Which of 8 films with (11-20) faces that contain sulfur has an ionisation energy of 3.912 eV, within 0.050 eV? We calculated the ionisation energy with AM05 in SIESTA 5.4.2, one candidate at a time.

The mean nearest-neighbour distance of each candidate, known from earlier calculations, is listed in the following table.

| candidate | crystal structure | film | mean nearest-neighbour distance (Å) |
|---|---|---|---|
| Zn3Cd2S5(11-20) | R3m | 7.8 Å | 2.342 |
| Hg2TeS(11-20) | R3m | 4.4 Å | 2.562 |
| ZnCd2SeS2(11-20) | P3m1 | 8.3 Å | 2.420 |
| NaBiSeS(11-20) | R3m | 8.2 Å | 2.688 |
| Cd3Hg3Te2S4(11-20) | – | 7 Å, S at the surface | 2.637 |
| KYS2(11-20) | R-3m | 6.1 Å | 2.763 |
| ZnHgS2(11-20) | R3m | 7.9 Å | 2.357 |
| Cd2SeS(11-20) | R3m | 4.2 Å | 2.506 |

Earlier results establish a tendency within films with (11-20) faces that contain sulfur: those with a larger mean nearest-neighbour distance mostly have a lower ionisation energy. The candidates were chosen with this in mind.

For Zn3Cd2S5(11-20), the first candidate, the calculation yields 6.190 eV. With the value above the target, the search moved to NaBiSeS(11-20), a crystal with a larger mean nearest-neighbour distance (2.688 Å), which gives 4.630 eV. The value lies above the target. The next candidate, KYS2(11-20), has a larger mean nearest-neighbour distance of 2.763 Å and gives 3.914 eV. The result lies within the tolerance, and this crystal is therefore the one sought.